To find a band gap of 1.013 eV within 0.200 eV among 10 crystals that contain boron, the candidates are calculated one by one with r2SCAN in GPAW. The crystal structures used in these calculations had previously been relaxed with PBE.

The table below lists each candidate together with its mean atomic mass, which is known beforehand.

```
candidate   structure  mean atomic mass (u)
Al2GaB3P6          Cm                    28
GaBBi2           P3m1                   125
LiZnB2          P-6m2                    23
InBSbAs          Pmm2                    81
Na2Li2B2O5         P1                    15
FeMoB            Fmmm                    54
Li4GaBSb2        R-3m                    44
AlGaBP3            Pm                    33
BN           wurtzite                    12
Al3GaB2As6         Cm                    52
```

For crystals that contain boron, earlier results indicate that the mean atomic mass and the band gap mostly move in opposite directions: a higher mean atomic mass tends to accompany a smaller value of band gap. The choice of candidates follows this. For FeMoB, the first candidate, the calculation gives 0.000 eV. The result lies below the target. The search therefore moves to AlGaBP3, whose mean atomic mass is lower at 33 u, and obtains 1.146 eV. This crystal fulfils the condition, which concludes the search.